The band gap of crystals that contain indium and a search for a set value

We look for a crystal among 14 crystals that contain indium with a band gap of 1.4 eV. A result within 0.1 eV counts. Each candidate is calculated on its own with HSEsol in the unnamed plane-wave code. The structures used here come from an earlier relaxation with r2SCAN. The table below gives the known mean atomic mass of every candidate.

| candidate | structure | mean atomic mass (u) |
|---|---|---|
| GaInAg2O4 | C2/m | 58 |
| Y2GaInN4 | R-3m | 52 |
| Al3InSb2P2 | R3m | 63 |
| InCuAu2 | P4/mmm | 143 |
| Sc6In2O | Fm-3m | 57 |
| Al2In2As3P | Amm2 | 67 |
| ScInCu2O4 | P-3m1 | 44 |
| In4CdSb4S | R3m | 109 |
| In5Sb2AsP2 | Cm | 95 |
| GaIn3Te4 | I-42m | 116 |
| InNiAu2 | P4/mmm | 142 |
| MgZnIn4O8 | F-43m | 48 |
| In5Bi2AsP2 | Cm | 113 |
| Y7ScIn4N12 | I4/mmm | 54 |

The choice was guided by earlier results for crystals that contain indium. In that group, those with a higher mean atomic mass mostly have a smaller band gap.

Our first candidate is Y2GaInN4, with a calculated band gap of 2.7 eV. Since the result is too high, we look for a higher mean atomic mass. In5Sb2AsP2 has 95 u. Its result is 0.3 eV. The last two results give a linear estimate of about 75 u for the mean atomic mass. Among those left, Al2In2As3P is nearest, at 67 u. It gives 1.6 eV. The search ends here without a match. From the results so far and the search rule, the wanted crystal should have a mean atomic mass between 67 u and 95 u. None of the untried candidates has a mean atomic mass in this range. The closest result was that of Al2In2As3P, with 1.6 eV.